## Search for the thickness of a film with (001) faces that gives NiB (Cmcm) a target mean nearest-neighbour distance

At which thickness of a film with (001) faces does the mean nearest-neighbour distance of NiB (Cmcm) come to 1.9273 Å, within 0.0005 Å? Calculations with PBEsol, run in VASP, are used to answer this. Calculations are possible at 5.9, 7.4, 8.9 and 10.4 Å and at no other setting.

A first run at 5.9 Å gives 1.9203 Å. The result from the first run, made at one end of the settings, is too low. The search is thus confined to one side, and 8.9 Å follows. The value obtained is 1.9272 Å. The target is reached within the tolerance, and the search is stopped.